**Which of the crystals that contain calcium has the maximum zone-centre phonon frequency without LO shift we want**

Let's search 10 crystals that contain calcium for one whose maximum zone-centre phonon frequency without LO shift comes to 461.0 cm⁻¹, within 9.0 cm⁻¹, calculating one candidate at a time with PBEsol in VASP. So we start from what earlier calculations give for the volume per atom of each candidate:

| candidate | volume per atom (Å³) |
|---|---|
| Ca2SbI (R-3m) | 33.43 |
| SrCa2P2 (P-3m1) | 27.77 |
| CaClF (P4/nmm) | 16.69 |
| Rb2Ca2BrCl5 (Cmmm) | 31.11 |
| CaZnAsF (P4/nmm) | 16.98 |
| CaPbO2 (Pmma) | 15.90 |
| CaSi2 (P4_132) | 21.05 |
| SrCaAsI (Pmm2) | 43.24 |
| CaMg2As2 (P-3m1) | 22.95 |
| BaCa3O4 (C2/m) | 15.54 |

So for crystals that contain calcium, earlier results say the volume per atom and the maximum zone-centre phonon frequency without LO shift mostly move in opposite directions. A larger volume per atom tends to mean a lower maximum zone-centre phonon frequency without LO shift, and we pick on that basis. The first candidate is Ca2SbI, and it gives 204.9 cm⁻¹. Below the target. Next is BaCa3O4, whose volume per atom is smaller at 15.54 Å³, giving 464.7 cm⁻¹. So the search is over, since this crystal is the one being looked for.